Which of 14 crystals that contain lanthanum comes to a shear modulus of 29.0 GPa, within 3.0 GPa? Calculations with MACE-MPA-0 in MACE 0.3.16, made one candidate at a time, answer this.

Earlier calculations give the mean nearest-neighbour distance for every candidate, as shown below.

| candidate | mean nearest-neighbour distance (Å) |
|---|---|
| KLaZrTiO6 (P2/m) | 2.1307 |
| La3TiO6 (Pm) | 2.2159 |
| La3Au3As4 (I-43d) | 2.8407 |
| LaY3P4 (I4/mmm) | 2.8594 |
| La4BiSbO4 (P4/mmm) | 2.6257 |
| LaNi4Au (P-6m2) | 2.5762 |
| RbLaMg4As4 (P2/m) | 2.7784 |
| La2MgSiO6 (R-3) | 1.9717 |
| LaYCl6 (P-3) | 2.8300 |
| LaRu2SbO6 (R3) | 2.1117 |
| La4ZrHf3O14 (R-3m) | 2.1659 |
| La3InN (Pm-3m) | 2.7700 |
| LiLaSn2O6 (P4/mmm) | 2.1905 |
| LaFePtGe2 (I-4m2) | 2.6350 |

The choice was guided by earlier results for crystals that contain lanthanum, in which a larger mean nearest-neighbour distance mostly came with a lower shear modulus.

I began with LaRu2SbO6, which gave 35.0 GPa. With the result too high, a larger mean nearest-neighbour distance was called for, and LiLaSn2O6 (2.1905 Å) came next, giving 72.3 GPa. Contrary to the rule, LiLaSn2O6 took the value further from the target, which shows that the mean nearest-neighbour distance alone does not decide. To bring the value down, I chose La3InN, whose mean nearest-neighbour distance is larger at 2.7700 Å. Its result was 32.8 GPa. I estimated the required mean nearest-neighbour distance at about 2.8257 Å with a straight line through the last two points. LaYCl6, at 2.8300 Å, was the closest match left and gave 15.4 GPa. A straight line through the last two results put the target at a mean nearest-neighbour distance of about 2.7831 Å. Of the remaining candidates, RbLaMg4As4 came nearest (2.7784 Å) and gave 29.1 GPa. Its value matches the target of 29.0 GPa within the tolerance, so this is the crystal I was looking for.